Here, 8 crystals of two elements are candidates. One of them should have an effective hole mass of 0.39 mₑ, within 0.07 mₑ. The candidates are calculated one by one with PBEsol+D3(BJ), using VASP.

The minimum direct gap of each candidate is known from earlier calculations. The values are listed below.

```
candidate	structure	minimum direct gap (eV)
Si3N4	P6_3/m	4.42
AlP	zinc blende	3.35
BP	zinc blende	3.41
BN	wurtzite	8.25
CO2	Pnma	6.58
ZnS	wurtzite	2.28
Al2O3	R-3c	6.22
CO2	I-4m2	8.00
```

For crystals of two elements, earlier results indicate that minimum direct gap and effective hole mass mostly rise together. The candidates are chosen with this in mind.

A first calculation is made for CO2 (Pnma). It gives 3.77 mₑ. This is too high. So a crystal with a smaller minimum direct gap is taken next: ZnS, with 2.28 eV. It gives 0.43 mₑ. The target of 0.39 mₑ is met by this crystal. The search stops here.